For GaRu2P (P2_1), we search for the strain along [001] under uniaxial stress that brings the volume per atom to 13.664 Å³, accepting any result within 0.007 Å³. All runs use MACE-MPA-0 in MACE. Runs are available at -3, -2, -1 and 0 % and at no other settings.

We begin at -3 % and obtain 13.645 Å³. The value obtained so far is too low. Since stretching a crystal usually gives it more volume, the next run uses -2 %, which gives 13.681 Å³. No setting reaches the target of 13.664 Å³. It lies between the results for the neighbouring settings -3 % and -2 %, but neither is within the tolerance. The closest is -2 %, with 13.681 Å³. A straight line between the two results would reach the target at about -2.5 %.